### How biaxial strain in the (0001) plane controls the mean nearest-neighbour distance of Ge2Bi2Te5 (P-3m1)

The task: find the biaxial strain in the (0001) plane at which the mean nearest-neighbour distance of Ge2Bi2Te5 (P-3m1) comes to 3.0071 Å, within 0.0009 Å. The runs use r2SCAN+rVV10 in VASP. For this search, the available settings are -1.5, -1, -0.5 and 0 %. Values in between cannot be calculated.

The search begins at 0 %, with a result of 3.0133 Å. Our value is too high. Because stretching a crystal usually moves its atoms apart, the search moves toward −0.5 %. That run gives 3.0072 Å. That is close enough to 3.0071 Å. The search stops after two runs.